We want the pressure at which GaIn4As5 (R3m) has a density of 5.59 g/cm³, give or take 0.02 g/cm³. To find it we run PET-MAD-S 1.6 calculations with UPET. What we have to work with is a fixed set of settings, namely 0, 1, 2 and 4 GPa.

We start at 0 GPa, which gives 5.49 g/cm³. What we have so far is too low. Physics helps here: pressure raises the density. Following that, the next setting is 2 GPa, and it gives 5.67 g/cm³. Drawing a straight line through the last two points puts the target near 1.1 GPa, so we go to 1 GPa, the closest available setting, and get 5.59 g/cm³. That result is within the tolerance, and the search ends.